# Which of the indium vacancies has the wanted defect formation energy

I searched 13 indium vacancies for a defect formation energy of 2.34 eV, allowing 0.20 eV either way, calculating one candidate at a time with r2SCAN in VASP. Each candidate's outward shift of the neighbours is known from earlier calculations and is given in the following table.

```
candidate    crystal structure                                               defect  mean outward shift of neighbours (Å)
ScAl2InN4                 P3m1                         In vacancy, cell of 31 atoms                                  0.09
GaIn3P4                     Cm           In vacancy (site 1 of 3), cell of 31 atoms                                 -0.07
In2O3                     Ia-3           In vacancy (site 1 of 2), cell of 39 atoms                                  0.18
Al2In3As2P3                 Cm           In vacancy (site 1 of 3), cell of 29 atoms                                 -0.27
Al2In2P3N                 P3m1   In vacancy (next to 3 N and 1 P), cell of 31 atoms                                  0.24
AlIn6As6P                   Cm           In vacancy (site 5 of 6), cell of 27 atoms                                 -0.26
In2SbP                    P3m1  In vacancy (next to 1 P and 3 Sb), cell of 35 atoms                                 -0.46
InAlSb2                  P-4m2                         In vacancy, cell of 31 atoms                                 -0.32
LaIn3               Cu3Au type                         In vacancy, cell of 31 atoms                                 -0.02
RbIn6Au4                 P-6m2          In vacancy (11-fold site), cell of 32 atoms                                 -0.06
AlIn2PN2                    Cm           In vacancy (site 3 of 4), cell of 35 atoms                                 -0.17
Ga2In3As5                  R3m           In vacancy (site 2 of 3), cell of 29 atoms                                 -0.34
Al2GaIn2P5                 R3m           In vacancy (site 2 of 2), cell of 29 atoms                                 -0.21
```

The choice of candidates follows earlier results for indium vacancies: there, those whose outward shift of the neighbours is larger mostly have a defect formation energy that is higher as well.

1. I started with the In vacancy in In2O3, whose defect formation energy came out as 9.97 eV.
2. Too high. I picked the In vacancy in In2SbP next, with a smaller outward shift of the neighbours of -0.46 Å, and obtained 2.29 eV.

With this result within the tolerance, the search is over after two runs, and this is the crystal I was after.